Which of 13 films that contain mercury has a band gap of 1.08 eV, within 0.08 eV? The band gap is calculated with PBEsol in VASP 6.6.1, one candidate at a time.

For each candidate, the mean nearest-neighbour distance is known from earlier calculations:

| candidate | crystal structure | film | mean nearest-neighbour distance (Å) |
|---|---|---|---|
| HgPb3Te3Se(010) | Amm2 | 18.2 Å | 2.867 |
| MgZn2HgS4(11-20) | P3m1 | 5.9 Å | 2.331 |
| HgCdTe2(11-20) | P3m1 | 6.9 Å | 2.766 |
| MgBeHgS3(11-20) | P3m1 | 7.7 Å | 2.239 |
| HgZnTe2(11-20) | R3m | 6.7 Å | 2.643 |
| K2AuHg3(110) | – | 9 Å, Au at the surface | 2.989 |
| HgSe(10-10) | wurtzite | 7.5 Å | 2.589 |
| Be3HgSe2S2(11-20) | R3m | 7.3 Å | 2.157 |
| Zn3Hg2Te5(100) | I-4m2 | 8.8 Å | 2.645 |
| In10Au2Hg3(100) | – | 9 Å, Au at the surface | 2.948 |
| KHgSe(001) | – | 7 Å, K at the surface | 2.925 |
| YHg(110) | CsCl type | 7.8 Å | 3.138 |
| HgPtSn(110) | half-Heusler | 4.5 Å | 2.725 |

In earlier results for films that contain mercury, those whose mean nearest-neighbour distance is larger mostly have a smaller band gap. The selection follows this rule, restricted to films that contain mercury.

K2AuHg3(110) comes first and gives 0.00 eV. The next candidate, HgZnTe2(11-20), has a smaller mean nearest-neighbour distance of 2.643 Å and gives 1.07 eV. With this result the crystal meets the target of 1.08 eV, after two runs in all.